At what biaxial strain in the (100) plane does TiRuO4 (Cmmm) get a density of states near the Fermi level of 0.505 states/eV per atom, within 0.007 states/eV per atom? Calculations with PBE in the unnamed code answer that. The available runs are at -3, -1.5, 0, +1.5 and +3 %, and computing at any other setting was not possible.

Starting at +1.5 %, the result is 0.591 states/eV per atom.

That is too high, and one run doesn't show which way to go, so the second run is at -1.5 %. It gives 0.525 states/eV per atom.

From a linear estimate through the last two runs, the target should be near -2.4 %. The closest available setting, -3 %, gives 0.505 states/eV per atom.

That is within tolerance of the target, so the search stops here.